Which of 12 films that contain phosphorus comes to an electron affinity of 4.19 eV, within 0.06 eV, is found by calculating the candidates one after another with HSE06@PBE in GPAW. Before these calculations, each structure was relaxed with another method, PBEsol.

The table below gives the band gap for each candidate, taken from earlier calculations.

\begin{tabular}{lrrr}
\hline
candidate & crystal structure & film & band gap (eV) \\
\hline
In3AsP2(11-20) & P3m1 & 8.4 Å & 1.74 \\
NaLaCd4P4(100) & P2/m & 14.0 Å & 1.63 \\
GaIn2P3(100) & Imm2 & 6.1 Å & 1.18 \\
Al2InAs2P(100) & I-4m2 & 10.1 Å & 1.27 \\
Ga2InAs2P(100) & Imm2 & 4.0 Å & 2.15 \\
AlP(11-20) & wurtzite & 5.8 Å & 2.03 \\
Ga3InAs2P2(010) & Cm & 10.0 Å & 1.49 \\
Al2SbP(11-20) & P3m1 & 6.1 Å & 1.07 \\
Na4HgP2(11-20) & R-3m & 12.4 Å & 1.32 \\
Al2GaAsP2(11-20) & P3m1 & 3.9 Å & 2.73 \\
Ga2In2SbAsP2(11-20) & – & 8 Å, Sb at the surface & 1.86 \\
AlIn2SbP2(100) & Imm2 & 6.3 Å & 0.73 \\
\hline
\end{tabular}

For films that contain phosphorus, earlier results suggest a useful rule: where the band gap is larger, the electron affinity is mostly smaller. This helps decide which candidate to try.

The first candidate is Al2SbP(11-20), whose electron affinity comes out at 4.34 eV.

To bring the value down toward the target, we take GaIn2P3(100), with a larger band gap of 1.18 eV. Its result is 4.47 eV.

Contrary to what the band gap suggested, GaIn2P3(100) takes the result further from the target. The rule of thumb has its limits, and we carry on. To bring the value down toward the target, we take Ga3InAs2P2(010), with a larger band gap of 1.49 eV. Its result is 3.98 eV.

Joining the last two results with a straight line points to a band gap near 1.36 eV. The closest remaining candidate is Na4HgP2(11-20), at 1.32 eV, which yields 2.66 eV.

The rule of thumb does not hold for Na4HgP2(11-20), whose result moved away from the target. Other things besides the band gap matter, so the search continues. Since the value falls short, the search moves to Al2InAs2P(100), whose band gap of 1.27 eV is smaller. It gives 4.25 eV.

That result lies within the tolerance, which makes this crystal the one being sought. The search ends after five runs.